In this example, the question is which of 11 crystals that contain zinc has an electronic permittivity of 4.46, within 0.06. We calculate the electronic permittivity for one candidate at a time, using PBEsol in VASP 6.6.1. Earlier calculations give the minimum direct gap of each candidate, listed in the table below.

| candidate | structure | minimum direct gap (eV) |
|---|---|---|
| MgZn3Se4 | I-42m | 1.5 |
| LiZnF3 | Pnma | 4.0 |
| Sc3Zn2GaO8 | R-3m | 2.9 |
| ZnSiO3 | Amm2 | 2.8 |
| Zn2SiO4 | spinel | 2.5 |
| MgZnSi2O6 | R3 | 4.7 |
| MgZn2O3 | I-4m2 | 1.4 |
| Mg3ZnO4 | R-3m | 3.3 |
| Zn2GeSnO6 | C2/m | 1.6 |
| ZnCN2 | I-42d | 3.9 |
| MgZnO2 | I-42d | 1.9 |

What do earlier results for crystals that contain zinc tell us? Mostly, a larger minimum direct gap goes together with a lower electronic permittivity, and we will let this guide the choice.

Starting with MgZnSi2O6, the calculation yields 3.49. That falls short, so the next candidate is ZnCN2, with a smaller minimum direct gap of 3.9 eV. Its result is 3.68. This is too low, so a crystal with a smaller minimum direct gap is taken next: Sc3Zn2GaO8, with 2.9 eV. It gives 4.51. This crystal matches the target, which ends the search after three runs.